The aim is to find the biaxial strain in the (001) plane that gives Ga2O3 (C2/m) a mean nearest-neighbour distance of 1.912 Å, to within 0.001 Å. We run calculations with PBE in SIESTA 5.4.2 to find it. The runs are limited to -2.4, -1.2, 0, +1.2 and +2.4 %.

We begin with a run at 0 %. It gives 1.902 Å.
It is known that stretching a crystal usually moves its atoms apart. The current value is too low, so the next setting was +2.4 %. This run gave 1.913 Å.
This is within the tolerance, and the search is finished.
Between the runs, interpolation gives about +2.18 % for exactly 1.912 Å.